This search determines the pressure that brings the band gap of Mo2Te3Se (P3m1) to 0.91 eV, within 0.03 eV. Calculations use GLLB-SC and are performed in GPAW. Structures used in these calculations had been relaxed with rev-vdW-DF2. Runs are available only at the following settings: 0, 1, 2 and 4 GPa.

First run: setting 0 GPa, result 0.97 eV. The first run used a setting at one end of the available range and gave a value above the target. Only settings on one side remain. The next run uses 1 GPa and gives 0.84 eV. Since the target of 0.91 eV lies between the results for the adjacent settings 0 GPa and 1 GPa, and neither is within the tolerance, the search stops here. Best result: 0 GPa, with 0.97 eV. The straight line joining both results crosses the target at roughly 0.5 GPa.